Here the search runs over 9 crystals of space group Cmmm. The aim is a maximum zone-centre phonon frequency without LO shift of 436 cm⁻¹, within 20 cm⁻¹, and each candidate is calculated separately with PBEsol in SIESTA.

For each candidate, the volume per atom is already known from previous calculations, and the table below gathers them.

\begin{tabular}{lr}
\hline
candidate & volume per atom (Å³) \\
\hline
Na2YS2F & 21.49 \\
LiGaO2 & 11.41 \\
GaIn3Se4 & 24.28 \\
GeSnO4 & 11.00 \\
BiSbO4 & 14.64 \\
TaSbO5 & 18.92 \\
Cs2Pb2I3Br3 & 45.41 \\
WMoSi4 & 13.37 \\
Ni3PtGe4 & 13.56 \\
\hline
\end{tabular}

Among crystals of space group Cmmm, a larger volume per atom has mostly gone together with a lower maximum zone-centre phonon frequency without LO shift in earlier results, and the search makes use of this. Starting with GaIn3Se4, we find a maximum zone-centre phonon frequency without LO shift of 149 cm⁻¹. Too low. Following the rule of thumb, we choose Ni3PtGe4, whose volume per atom of 13.56 Å³ is smaller, and find 215 cm⁻¹. The value falls short, so we pick GeSnO4, whose volume per atom is smaller at 11.00 Å³. It yields 762 cm⁻¹. Joining the last two results by a straight line, we expect the target at a volume per atom of about 12.53 Å³. Among those left, WMoSi4 (13.37 Å³) is nearest and gives 449 cm⁻¹. The result meets the target of 436 cm⁻¹ within the tolerance, and this crystal is the one sought.